The task is to find, among 11 crystals of space group Immm, one with a heat capacity at 300 K within 0.3 J/(K·mol of atoms) of 18.0 J/(K·mol of atoms). Each candidate requires a separate PET-OMAD-S calculation in UPET. The volume per atom of each candidate is known from earlier calculations and is listed below.

| candidate | volume per atom (Å³) |
|---|---|
| VPt2 | 14.151 |
| ZrTa2C3 | 11.429 |
| Ca2AgPd2 | 21.168 |
| Si3GeO8 | 8.244 |
| WSn3O8 | 12.304 |
| NbPt2 | 15.535 |
| VPd2 | 13.843 |
| NiCu2 | 10.922 |
| Mg5Se4S | 19.635 |
| CoW2B2 | 10.088 |
| Rb6TeSe2 | 44.464 |

Earlier results for crystals of space group Immm show that those with a larger volume per atom mostly have a higher heat capacity at 300 K. This guides the choice of the next candidate.

Run 1: VPd2, 23.9 J/(K·mol of atoms).

Too high. Next: Si3GeO8, with a smaller volume per atom (8.244 Å³). Result: 15.1 J/(K·mol of atoms).

A linear estimate gives about 10.089 Å³ for the volume per atom required. Among the candidates not yet calculated, CoW2B2 is closest at 10.088 Å³. Its result is 19.7 J/(K·mol of atoms).

No untried candidate has a volume per atom in the interval from 8.244 Å³ to 10.088 Å³, which is where the results and the search rule put the wanted crystal. The search therefore stops here, after three runs. Of the crystals computed, CoW2B2 came closest, with 19.7 J/(K·mol of atoms).